I was looking for one among 12 crystals that contain magnesium with a band gap of 6.473 eV, to within 0.100 eV. Each candidate was calculated in turn in CP2K using PBE. The structures were not relaxed in these runs, as that had already been done with r2SCAN. The mean atomic mass of each candidate was already known and is listed below.

```json
[
  {"candidate": "Mg2HfTiO6", "structure": "Fm-3m", "mean atomic mass (u)": 37.1},
  {"candidate": "Mg3Zn3Ga4N8", "structure": "C2", "mean atomic mass (u)": 36.7},
  {"candidate": "MgHg3Se4", "structure": "Pm", "mean atomic mass (u)": 117.7},
  {"candidate": "NaMgAlS3", "structure": "C2/c", "mean atomic mass (u)": 28.4},
  {"candidate": "MgF2", "structure": "fluorite", "mean atomic mass (u)": 20.8},
  {"candidate": "MgSiO3", "structure": "Cm", "mean atomic mass (u)": 20.1},
  {"candidate": "Mg2HfGeO6", "structure": "Cc", "mean atomic mass (u)": 39.6},
  {"candidate": "MgAu3", "structure": "P6_3/mmc", "mean atomic mass (u)": 153.8},
  {"candidate": "CaMgNi4O8", "structure": "I-4", "mean atomic mass (u)": 30.5},
  {"candidate": "MgInBi", "structure": "P4/nmm", "mean atomic mass (u)": 116.0},
  {"candidate": "MgCdHg3S5", "structure": "Imm2", "mean atomic mass (u)": 89.9},
  {"candidate": "MgSc2HfO6", "structure": "Imm2", "mean atomic mass (u)": 38.9}
]
```

Among crystals that contain magnesium, earlier results showed mean atomic mass and band gap mostly moving in opposite directions: a higher mean atomic mass usually meant a smaller band gap. This guided the choice.

The first candidate was MgHg3Se4, and its band gap came out as 0.000 eV. The result fell short, so the next pick was MgF2, which has a lower mean atomic mass (20.8 u). That gave 6.490 eV. With this crystal inside the tolerance, the search was complete after two runs.